To find the biaxial strain in the (010) plane at which SnBr2F2 (Cmmm) has a volume per atom of 26.5 Å³, within 0.1 Å³, a series of r2SCAN+D3(BJ) calculations was run in the unnamed plane-wave code. Runs can be performed at -2.4, -1.2, 0, +1.2 and +2.4 %, and at no settings in between.

A first calculation at 0 % returns 27.6 Å³.
At this point the result is too high. It is known that stretching a crystal usually gives it more volume. This points the search toward -2.4 %, where the value is 26.4 Å³.
The result lies within the tolerance, and the search is complete after two runs.